The question is at which strain along [001] under uniaxial stress the density of WMo3 (P2/m) reaches 12.745 g/cm³, within 0.006 g/cm³. We answer it with PBEsol calculations in GPAW. The available runs are at -0.75, 0, +0.75 and +1.5 % only.

The first run, at 0 %, gives 12.709 g/cm³. The value so far is too low. Since stretching a crystal usually lowers its density, the next setting to try is -0.75 %, and it gives 12.747 g/cm³. That is inside the tolerance. No further runs are needed. Exactly 12.745 g/cm³ lies, by interpolation, at about -0.711 %.